The aim is to find, among 12 crystals that contain oxygen, one whose shear modulus is 40.86 GPa to within 4.00 GPa. Each candidate is calculated in turn with PBE, using VASP 6.6.1.

For each candidate, the formation energy from earlier calculations is as follows.

```
candidate,structure,formation energy (eV/atom)
BaCaRu2O6,Fm-3m,-1.724
NaLiN2O6,R-3,-0.973
GeSiO3,cubic perovskite,-1.690
ScInO3,R3c,-2.519
AgHgO,half-Heusler,0.071
LaAlO3,R-3c,-3.318
Ba2PbO4,I4/mmm,-1.974
Sc2TaNbN4O2,Amm2,-1.868
MgGeSn2O6,R3,-1.661
Rb2Sn2O5,P4/mmm,-1.445
AlGaO3,R32,-2.404
Ca2ZrPbO6,P4/mmm,-2.309
```

In earlier results for crystals that contain oxygen, the ones whose formation energy is higher mostly have a shear modulus that is lower, so the formation energy is a useful guide here.

We start with LaAlO3, which gives a shear modulus of 62.88 GPa. The result is too high, so the next formation energy should be higher. ScInO3 has -2.519 eV/atom. It gives 68.12 GPa. The step to ScInO3 went against expectations and away from the target. The formation energy alone does not decide the outcome, and we continue from here. Being too high, this points towards a higher formation energy. The candidate Sc2TaNbN4O2, with a formation energy of -1.868 eV/atom, gives 36.13 GPa. From a straight line through the last two results, the target lies at a formation energy of about -1.964 eV/atom. The best match left is Ba2PbO4, with -1.974 eV/atom, and it gives 42.70 GPa. This is the crystal we were looking for, so the search stops here.